Among 13 films with (110) faces, we searched for one with a surface energy of 1.6 J/m², within 0.1 J/m², calculating the surface energy with PBEsol in Quantum ESPRESSO 7.5 for one candidate at a time. The mean nearest-neighbour distance of each candidate, known from earlier calculations, is listed below.

```
candidate       crystal structure   film  mean nearest-neighbour distance (Å)
W3Mo2(110)                   C2/m  8.4 Å                                2.588
CsF(110)                rock salt  6.3 Å                                2.893
Sc4GaN5(110)                 C2/m  8.9 Å                                2.043
Al2CoCu(110)               P4/mmm  4.0 Å                                2.472
InPd(110)               CsCl type  6.9 Å                                2.757
Zn2PdPt(110)                 Pmmm  8.7 Å                                2.594
TiGa(110)                  P4/mmm  9.8 Å                                2.741
Al3Cu(110)                 P4/mmm  3.9 Å                                2.608
SnPbTe2(110)               P4/mmm  6.4 Å                                2.944
ScAlN2(110)                P4/mmm  6.4 Å                                2.063
V2FeRu(110)                P4/mmm  6.2 Å                                2.433
Y2Sc2InN5(110)               I4mm  9.4 Å                                2.225
RuMoSi(110)          half-Heusler  8.1 Å                                2.411
```

Earlier results for films with (110) faces showed that those with a larger mean nearest-neighbour distance mostly had a lower surface energy. This trend guided the choice of candidates.

For Al2CoCu(110), calculated first, the surface energy came out as 1.9 J/m². As the result was too high, W3Mo2(110) followed, with a larger mean nearest-neighbour distance of 2.588 Å. It gave 3.6 J/m². Against the expected tendency, W3Mo2(110) gave a value further from the target. The mean nearest-neighbour distance was therefore not the only factor, and the search went on. As the result was too high, SnPbTe2(110) followed, with a larger mean nearest-neighbour distance of 2.944 Å. It gave 0.2 J/m². A linear estimate based on the last two results gave a mean nearest-neighbour distance of about 2.797 Å. The candidate InPd(110), with 2.757 Å, was closest and resulted in 1.0 J/m². Drawing a straight line through the last two results gave an estimated mean nearest-neighbour distance of about 2.617 Å. The closest remaining candidate was Al3Cu(110), with 2.608 Å, which gave 1.3 J/m². As the result was too low, Zn2PdPt(110) followed, with a smaller mean nearest-neighbour distance of 2.594 Å. It gave 1.5 J/m². This crystal was therefore identified as the one sought, and the search ended after six runs.